Sequential WC calculations in SIESTA are used to identify, among 12 films that contain titanium, a crystal with an ionisation energy of 4.0 eV within 0.1 eV. Structural relaxation was performed with PBEsol before the property calculations. The band gap of the candidates, known from previous calculations, is listed below.

| candidate | crystal structure | film | band gap (eV) |
|---|---|---|---|
| TiPdSi(110) | half-Heusler | 4.1 Å | 0.161 |
| TiZnO3(0001) | R-3 | 4.6 Å | 2.870 |
| TiO2(001) | Pnma | 13.5 Å | 2.630 |
| TiCu4S4(001) | I-42m | 5.2 Å | 0.733 |
| Sr2TiO4(001) | I4/mmm | 12.5 Å | 1.974 |
| TiPdSi2(010) | Pmc2_1 | 4.8 Å | 0.191 |
| TiCrO4(100) | Pmn2_1 | 5.8 Å | 0.271 |
| Ti2N2O(010) | Cmc2_1 | 12.0 Å | 2.106 |
| TiGeO4(010) | Cmmm | 9.6 Å | 0.690 |
| HfTiO4(001) | P2/c | 10.1 Å | 2.188 |
| TiRhAs(110) | – | 8 Å, As at the surface | 0.167 |
| ZrTiO4(010) | P2_1/m | 5.4 Å | 3.392 |

For films that contain titanium, a higher ionisation energy is mostly found together with a larger band gap, according to earlier results. Candidates are chosen accordingly.

For TiCu4S4(001), the first candidate, the calculated ionisation energy is 5.1 eV.

Since the result is too high, the next candidate has a smaller band gap. TiPdSi(110), with 0.161 eV, gives 4.1 eV.

This is the crystal that was sought, and the search ends.